Among 9 crystals that contain nitrogen I want to find one with a minimum direct gap of 0.58 eV, within 0.08 eV. The minimum direct gap is computed with PBE in FLEUR for one candidate after another. The crystal structures had been relaxed beforehand with a different method, PBEsol.

For every candidate the mean atomic mass is known in advance, as the following table shows.

```
candidate	mean atomic mass (u)
YGa2N3 (P3m1)	45.06
YAlN2 (R3m)	35.98
CaZn2N2 (P-3m1)	39.77
AlGa2N3 (P6_3mc)	34.74
ScIn3N4 (P3m1)	55.68
Y2Sc2InN5 (I4/mmm)	45.26
YSc2In2N5 (R-3m)	47.85
ScAl2N3 (P-3m1)	23.49
Y2In3N5 (I4/mmm)	59.23
```

Earlier results for crystals that contain nitrogen show that those with a higher mean atomic mass mostly have a smaller minimum direct gap. I use this to guide my choice. I start with ScAl2N3, whose minimum direct gap comes out at 2.15 eV. Since the value lies above the target, I choose a crystal with a higher mean atomic mass. This is YGa2N3 (45.06 u), which gives 1.49 eV. That is too high, so I turn to a crystal with a higher mean atomic mass: ScIn3N4, at 55.68 u. It gives 0.63 eV. That meets the target 0.58 eV within the tolerance, so the search ends with this crystal.